The task is to find the biaxial strain in the (0001) plane at which the strain normal to the plane of GaAlN2 (P3m1) reaches 0.23 %, within 0.05 %. This is determined by calculations with PET-MAD-S 1.6 in UPET 0.3.1. Only the settings -1, -0.5, +0.5 and +1 % can be run.

The first run, at +0.5 %, gives -0.27 %.

So far the value is too low. It is known that a crystal that is stretched in a plane usually gets thinner across it. The next setting is therefore -0.5 %, which gives 0.23 %. This meets the target of 0.23 % within the tolerance, and the search stops here.